The task: find the pressure at which Sc4Ga3BN8 (Pm) has a lattice parameter b of 3.3684 Å, within 0.0030 Å. We use PET-OMat-S in UPET for each run. Pick from 0, 1.5, 3 and 6 GPa. Those are the only settings we can run.

We start at 0 GPa. The result is 3.3809 Å. With the value too high, we look to what we know: pressure usually shortens the lattice parameters. This points to 3 GPa, which gives 3.3530 Å. Draw a straight line through the last two results. It hits the target near 1.3 GPa. We run at 1.5 GPa, the closest setting we have, and get 3.3667 Å. Good, that is within the tolerance. No more runs are needed.

Here are all the runs from above, in the order in which they were done.

```
pressure (GPa)   b (Å)
0               3.3809
3               3.3530
1.5             3.3667
```